**Adjusting biaxial strain in the (10-10) plane to obtain a given density for B (R-3m)**

At which biaxial strain in the (10-10) plane does the density of B (R-3m) come to 2.608 g/cm³, within 0.005 g/cm³? I settle this with PBEsol calculations in VASP. My calculations are restricted to the settings -2.4, -1.6, -0.8 and 0 %, so I cannot evaluate any value in between.

The first run, at -0.8 %, gives 2.541 g/cm³. So far the value is too low. It is known that stretching a crystal usually lowers its density. I therefore choose -2.4 % as the next setting and obtain 2.611 g/cm³. This is within the tolerance, so I stop here. Interpolated between the runs, the value of exactly 2.608 g/cm³ lies at about -2.331 %.